The aim is to locate the share of S replaced by Se for which the mean nearest-neighbour distance of LaSO (Cmce) comes to 2.300 Å within 0.006 Å, using PBEsol in VASP. Runs are only possible at 0, 25, 50, 75 and 100 %, so the answer has to come from one of those settings.

A first calculation at 50 % comes out at 2.327 Å. That is too high, and since a single run does not show which way to go, a second run was made at 75 %, giving 2.361 Å. Following a linear estimate based on the last two runs, the target lies near 30 %. The nearest available choice, 25 %, gives 2.303 Å. This is close enough to the target of 2.300 Å, and the search ends after three runs.